### Picking a crystal by volume per atom from among crystals of two elements

Which of these 15 crystals of two elements has a volume per atom of 15.677 Å³? We accept anything within 0.700 Å³ and check candidates one by one with revPBE calculations in GPAW 26.7.0. Here is the mean atomic mass of each candidate, known before the search starts.

| candidate | structure | mean atomic mass (u) |
|---|---|---|
| GaSb | zinc blende | 95.74 |
| CuIr | R-3m | 127.88 |
| IrRu | P4/mmm | 146.64 |
| CoSi | P2_13 | 43.51 |
| Ti3Sn | Cu3Au type | 65.58 |
| Si7Sn | P-43m | 39.41 |
| Al5Ir | R-3c | 54.52 |
| SnO2 | fluorite | 50.24 |
| VH | rock salt | 25.98 |
| SiC | wurtzite | 20.05 |
| InRh | CsCl type | 108.86 |
| ScSb | rock salt | 83.36 |
| GaCo | CsCl type | 64.33 |
| VN | rock salt | 32.47 |
| Si3Ge | Imm2 | 39.22 |

We can use a trend from earlier results: among crystals of two elements, the mean atomic mass and the volume per atom mostly rise together. So when the volume per atom should be larger, we pick a candidate whose mean atomic mass is higher. First up is VN, with a volume per atom of 8.931 Å³. With the value below the target, Ti3Sn is tried next for its higher mean atomic mass of 65.58 u. The result is 18.411 Å³. A straight line through the two latest results crosses the target at a mean atomic mass of about 56.03 u. So we pick Al5Ir, with 54.52 u, and get 15.506 Å³. This is the crystal we were looking for, so the search ends here.